At which biaxial strain in the (0001) plane does the maximum zone-centre phonon frequency without LO shift of AlN (wurtzite) reach 721.85 cm⁻¹, within 1.00 cm⁻¹? Calculations with AM05 in SIESTA answer this. Each candidate setting must come from this list: -2.4, -1.6, -0.8 and 0 %.

We start at 0 % and obtain 717.53 cm⁻¹. The search starts at an extreme setting, and the value there is too low. That leaves only one direction to go. Setting -1.6 % comes next and yields 730.59 cm⁻¹. Drawing a straight line through the two latest points puts the target near -0.53 %. At -0.8 %, the nearest setting we can use, the value is 724.51 cm⁻¹. Neither -0.8 % nor 0 % hits the target within the tolerance, although these neighbouring settings bracket 721.85 cm⁻¹. The closest result belongs to -0.8 %, at 724.51 cm⁻¹. Drawing a straight line between the two gives an estimate of about -0.50 % for where the target lies.